The search ran over 13 crystals that contain germanium, looking for a volume per atom of 20.91 Å³ within 0.40 Å³. Candidates were calculated one after another with PBE+U in VASP 6.6.1.

This was the mean atomic mass we already knew for each candidate:

```
candidate      structure  mean atomic mass (u)
Ca2MnGe2O8          P4bm                 31.41
MgNi2Ge2O8         P-3c1                 31.92
CaMnGeO5            C2/c                 30.96
Mn3FeGe2O8          Imma                 35.28
NaGdGeO4            Pnma                 45.27
Li5CrGe2O8            C2                 22.50
CrGe9O20            C2/m                 34.19
Li4Eu7Hg4Ge10       Cmmm                104.81
Eu3Ir4Ge4          I-43m                137.75
EuPdGe2             Immm                100.91
Gd4Ru7Ge6          Im-3m                104.25
LuCoGe2O7           Cmme                 44.65
GdNiIrGe2         P4/nmm                110.68
```

We relied on a trend from earlier results for crystals that contain germanium: a higher mean atomic mass mostly came with a larger volume per atom. The search began with Li5CrGe2O8, at 11.63 Å³. The value was too low. Next came Gd4Ru7Ge6, a crystal with a higher mean atomic mass (104.25 u), and it gave 17.60 Å³. Since the result was below the target, we moved to a higher mean atomic mass and took Eu3Ir4Ge4 (137.75 u), which gave 21.12 Å³. So this crystal was the one, and the search ended.